Goal: find the biaxial strain in the (0001) plane at which NaMoSO (R3m) has a mean nearest-neighbour distance of 2.2601 Å, give or take 0.0010 Å. Method: PBEsol in the unnamed plane-wave code. The settings we could run are -1, 0, +1 and +2 %. Nothing in between was computed.

First run at +1 %: 2.2727 Å. Stretching a crystal usually moves its atoms apart. Given that the value is too high, −1 % is the sensible next setting, and it gives 2.2598 Å. This one is inside the tolerance, and the search ends with two runs. For exactly 2.2601 Å, interpolation between the runs gives roughly −0.95 %.